# On the strain along [001] under uniaxial stress required for a given density of Hf2TiN3 (C2/m)

Calculations with PBEsol, performed in VASP, are used to determine the strain along [001] under uniaxial stress at which Hf2TiN3 (C2/m) attains a density of 11.62 g/cm³, to within 0.01 g/cm³. The set of settings at which calculations were possible is limited to -3, -2, -1 and 0 %.

Calculated at 0 %, the value is 11.51 g/cm³.

The search has so far produced a value that is too low. As stretching a crystal usually lowers its density, the next run is made at -2 %, which returns 11.62 g/cm³. This lies within the tolerance around the target of 11.62 g/cm³, and the search ends after two runs.